This section determines the biaxial strain in its plane at which ZnHgBr4 (single layer) attains an electron affinity of 4.89 eV, within 0.01 eV, using PBE+D4 calculations carried out in VASP 6.6.1. Calculations are available at 0, +1.2, +2.4 and +3.6 % and at no other settings.

A first calculation is made at 0 % and returns 4.78 eV. Too low a value from the first run, made at the end of the available range, leaves only one direction open. The next run therefore uses +2.4 % and gives 4.89 eV. Here the result agrees with the target of 4.89 eV to within the tolerance, and the search closes after two runs.